## ZrHfC2 (P4/mmm): setting the minimum optical phonon frequency by strain along [001] under uniaxial stress

Our goal here: a minimum optical phonon frequency of 188.53 cm⁻¹ for ZrHfC2 (P4/mmm), within 0.50 cm⁻¹, by choosing the right strain along [001] under uniaxial stress. All runs are done with PBEsol in SIESTA 5.4.2. Calculations are limited to this set: -3.6, -2.4, -1.2 and 0 %.

The first setting is −2.4 %, which gives 195.60 cm⁻¹. We are above the target and do not yet know which way to go, so we also run at 0 %. That gives 188.66 cm⁻¹. That is close enough to 188.53 cm⁻¹, and the search ends after two runs.